Which of 13 crystals of space group C2/m that contain tellurium has a density of 5.6 g/cm³, to within 0.1 g/cm³? We calculate the density for one candidate at a time, using MACE-MPA-0+D3(BJ) in MACE 0.3.16. The following table gives the mean atomic mass of each candidate. These values are already known.

```
candidate    mean atomic mass (u)
Sb4Te3S3                       97
GaTe                           99
WMoTeSe3                      107
As2Te3                        107
Sb4Te3Se3                     111
K2LaYTe4                      102
K2LaScTe4                      97
Bi4Sb2Te9                     149
BiSbTe2Se                     133
P2TeO8                         29
Bi4Te3S3                      131
Bi2Sb2Te3S3                   114
BiSbTe2S                      124
```

Earlier results for crystals of space group C2/m that contain tellurium show that those with a higher mean atomic mass mostly have a higher density. We use this to guide our choice.

1. We begin with WMoTeSe3, which gives a density of 8.3 g/cm³.
2. Too high. Following the rule of thumb, we move to a lower mean atomic mass and try P2TeO8 (29 u), which gives 3.8 g/cm³.
3. Too low. Following the rule of thumb, we move to a higher mean atomic mass and try Sb4Te3S3 (97 u), which gives 5.6 g/cm³.

The result is near enough to 5.6 g/cm³, and this crystal is the one we wanted.